**Matching the mean nearest-neighbour distance of ZnCdSe2 (R3m) to a target value through the biaxial strain in the (0001) plane**

The aim is a mean nearest-neighbour distance of 2.479 Å for ZnCdSe2 (R3m), within 0.001 Å. The biaxial strain in the (0001) plane required is searched for with LDA in VASP 6.6.1. No settings other than -1, 0, +1 and +2 % were considered in the runs.

At 0 %, the first run yields 2.464 Å. It is known that stretching a crystal usually moves its atoms apart. As the current value is too low, +2 % is run next and gives 2.479 Å. This is within the tolerance, and the search is ended.